**Biaxial strain in the (0001) plane as a handle on the mean nearest-neighbour distance of Li3N (P6/mmm)**

We look for the biaxial strain in the (0001) plane at which Li3N (P6/mmm) has a mean nearest-neighbour distance of 2.003 Å, within 0.001 Å, using PBEsol in Quantum ESPRESSO 7.5. The set of possible settings is limited to -1, 0, +1 and +2 %.

The first run, at +1 %, gives 2.013 Å.
The value so far is too high. Since stretching a crystal usually moves its atoms apart, the next run uses 0 %, which gives 2.003 Å.
This meets the target of 2.003 Å within the tolerance, so no further runs are needed. In total the search took two runs.